## Search among crystals that contain ruthenium for a target formation energy

We search 11 crystals that contain ruthenium for a formation energy of -0.6321 eV/atom, within 0.0300 eV/atom. Each candidate is calculated in turn with PBEsol in GPAW 26.7.0.

The table below lists the mean nearest-neighbour distance of each candidate from earlier calculations.

| candidate | structure | mean nearest-neighbour distance (Å) |
|---|---|---|
| LaCeRu4 | F-43m | 2.81 |
| Ru3OsGeSn3 | P1 | 2.56 |
| Al8CoCu2Ru | I4/mmm | 2.47 |
| AgIrRuMo | P3m1 | 2.66 |
| LiTaRu2 | Heusler | 2.62 |
| RuMo3Ge4 | R3 | 2.47 |
| Zn3Ru2 | P4_132 | 2.57 |
| Pd2Pt3RuSi3 | Amm2 | 2.42 |
| La2TiRuO6 | P4/mmm | 2.09 |
| IrRuSe4 | P2_1/c | 2.45 |
| NiRuGe2 | P4/mmm | 2.55 |

The choice is guided by earlier results for crystals that contain ruthenium. In these, the formation energy is mostly higher where the mean nearest-neighbour distance is larger. A first calculation on RuMo3Ge4 gives -0.2108 eV/atom. The result exceeds the target. We move to IrRuSe4, with a smaller mean nearest-neighbour distance of 2.45 Å, and get -0.3935 eV/atom. The value is above the target, so we pick a smaller mean nearest-neighbour distance. Pd2Pt3RuSi3 has 2.42 Å and gives -0.6350 eV/atom. This is the crystal sought. The search ends after three runs.